Using VASP with PBE, a series of runs for GeSiC2 (P3m1) was made to locate the biaxial strain in the (0001) plane that gives a mean nearest-neighbour distance of 1.917 Å to within 0.001 Å. At -1, 0, +1 and +2 %, and at no other setting, runs could be performed.

The first run, at 0 %, gives 1.925 Å. So far the result is too high, and stretching a crystal usually moves its atoms apart. The search therefore moves to −1 %, where the value is 1.917 Å. With this value inside the tolerance, the search is complete.